**Mean nearest-neighbour distance across a set of crystals that contain indium**

Among 12 crystals that contain indium, a crystal with a mean nearest-neighbour distance within 0.03 Å of 1.99 Å is sought. Each candidate is calculated in turn with LAK, using VASP. The table below gives the known mean atomic mass of every candidate.

```
candidate,mean atomic mass (u)
LiInS2 (R-3m),46.47
InAlN2 (Pmc2_1),42.45
Ba3In2O5F2 (I4/mmm),63.30
Ga2InN3 (Imm2),49.38
YSc2In2N5 (R3m),47.85
InBSbAs (R3m),80.58
AlIn3N4 (R-3m),53.43
Al2InSb3 (P3m1),89.01
AlInP2 (P-4m2),50.94
ZnIn2SnN4 (Pm),58.72
LiZr2InNi (Cmmm),72.58
InAuSb2 (P3m1),138.83
```

Among crystals that contain indium, a higher mean atomic mass has mostly gone with a larger mean nearest-neighbour distance in earlier results, and the search uses this as a guide.

1. The first candidate is Ba3In2O5F2, with a mean nearest-neighbour distance of 2.37 Å.
2. This is too high, so a crystal with a lower mean atomic mass is next: InAlN2, with a mean atomic mass of 42.45 u. It gives 1.97 Å.

With a result inside the tolerance, this is the crystal sought, found after two runs.